The following runs, performed with PBE in CP2K, seek the thickness of a film with (010) faces that brings the electron affinity of LiYO2 (P2_1/c) to 1.573 eV, with a tolerance of 0.010 eV. The crystal structures had been relaxed with PBEsol before these calculations were performed. Calculations are available only at the following settings: 6.1, 9.1, 12.2 and 15.2 Å.

The initial setting is 12.2 Å, and the corresponding result is 1.507 eV. The value is too low, and one run alone does not indicate how the setting should change. A second calculation at 6.1 Å yields 1.706 eV. The target thus lies between the results at 6.1 Å and 12.2 Å, so the next run is made at 9.1 Å, between the two. It gives 1.566 eV. This value meets the target of 1.573 eV within the tolerance, which concludes the search.